The ionisation energy of BiSbTeSe2 (single layer) should come to 5.890 eV, within 0.010 eV. The question is which biaxial strain in its plane achieves this, and optB86b-vdW calculations in VASP settle it. The atomic positions and cells come from an earlier relaxation with r2SCAN. The calculations could be run only at -2, -1, 0, +1 and +2 %.

At -1 %, the first calculation yields 5.700 eV. So far the value is too low. To learn which way to move, we also run at 0 %. That gives 5.769 eV. The last two runs define a straight line. It hits the target at roughly +1.8 %. At +2 %, the nearest setting, the value is 5.894 eV. This meets the target closely enough, and the search ends.